# Finding the share of Sb replaced by Bi that gives K4AgAuSb2 (C2/m) a chosen lattice parameter c

To find the share of Sb replaced by Bi for which the lattice parameter c of K4AgAuSb2 (C2/m) is 6.553 Å (within 0.006 Å), I ran a series of PBE calculations in VASP. Only 0, 25, 50, 75 and 100 % can be used as settings.

A first run at 50 % results in 6.522 Å. This is below the target, and a single run does not show which way to go, so I made a second run at 25 %. It gives 6.489 Å. A linear estimate from the last two points gives about 73 %, so I chose the nearest available setting, 75 %. This yields 6.554 Å. The value is within the tolerance, so the search was complete after three runs.

For reference, all of these runs are collected in the following table in the order I made them.

```
share replaced (%),c (Å)
50,6.522
25,6.489
75,6.554
```